### Locating a specified effective electron mass among crystals of three elements

The search covers 12 crystals of three elements and stops at one whose effective electron mass is 0.27 mₑ, within 0.03 mₑ. Calculations use LDA in ABINIT, one candidate per run. Earlier calculations give the band gap of each candidate, listed below.

```json
[
  {"candidate": "SrCaS2 (R-3m)", "band gap (eV)": 2.0},
  {"candidate": "RbLiO (P6_3/mmc)", "band gap (eV)": 2.6},
  {"candidate": "ZrRuTe (half-Heusler)", "band gap (eV)": 1.1},
  {"candidate": "ZrCoP (half-Heusler)", "band gap (eV)": 1.3},
  {"candidate": "SrCaTe2 (R-3m)", "band gap (eV)": 1.3},
  {"candidate": "ScAl5N6 (R3)", "band gap (eV)": 3.8},
  {"candidate": "Al4SbAs3 (I-42m)", "band gap (eV)": 1.0},
  {"candidate": "Li2TeO3 (Cc)", "band gap (eV)": 2.6},
  {"candidate": "InAlSb2 (P3m1)", "band gap (eV)": 0.5},
  {"candidate": "TaRuP (half-Heusler)", "band gap (eV)": 0.4},
  {"candidate": "Mg3ZnSe4 (P3m1)", "band gap (eV)": 1.9},
  {"candidate": "BAsO4 (I-4)", "band gap (eV)": 4.7}
]
```

Earlier results for crystals of three elements show that those with a larger band gap mostly have a larger effective electron mass. The search uses this to choose the next candidate. First calculated is ZrCoP. Its effective electron mass comes out as 2.50 mₑ. Too high. The next candidate, TaRuP, has a smaller band gap of 0.4 eV and gives 0.28 mₑ. This crystal is the one that was looked for, and the search ends after two runs.